Using r2SCAN in VASP, we look for the biaxial strain in the (001) plane that brings the density of Rb2S (antifluorite) to 2.982 g/cm³, within 0.005 g/cm³. The answer has to come from a fixed set of settings, because runs are possible only at -3, -2, -1 and 0 %.

Our first setting is 0 %. It gives 2.870 g/cm³. The last value is too low, and stretching a crystal usually lowers its density. So we step to -2 %, where the calculation returns 2.942 g/cm³.

We fit a straight line to the last two runs and read off about -3.1 %. The run at -3 %, nearest to that, gives 2.980 g/cm³. We are now within the tolerance, so no further run is needed. The search takes three runs in total.